Finding the biaxial strain in the (001) plane that gives CrMoO6 (Amm2) the wanted minimum direct gap

Calculations with PBEsol in CP2K were used to determine the biaxial strain in the (001) plane for which CrMoO6 (Amm2) reaches a minimum direct gap of 1.94 eV, within 0.01 eV. Calculations are available only at 0, +1.2, +2.4 and +3.6 %, so the answer is limited to these settings.

The first run, at 0 %, gives 1.99 eV.

With the first run at an extreme setting giving too high a value, there was only one way to go, and +2.4 % was run next, giving 1.94 eV. With this the target of 1.94 eV is met within the tolerance, and the search is complete.